### Choosing the pressure for a set change in volume per atom in CuPt3 (Pmmm)

Wanted is the pressure at which the change in volume per atom of CuPt3 (Pmmm) comes to −1.11 %, give or take 0.10 %. The answer comes from calculations with PBE in CP2K 2026.2. Results can be obtained at 2.5, 5, 7.5 and 10 GPa only.

The search starts at 10 GPa. The result is −3.97 %. The first run used a setting at one end of the range. Its value was too low. Only settings on one side remain. The next run uses 7.5 GPa. It gives −3.07 %.

By a straight line through the last two results, the target lies at about 2.1 GPa. The nearest setting available is 2.5 GPa. There the result is −1.09 %. This is within the tolerance. The search ends.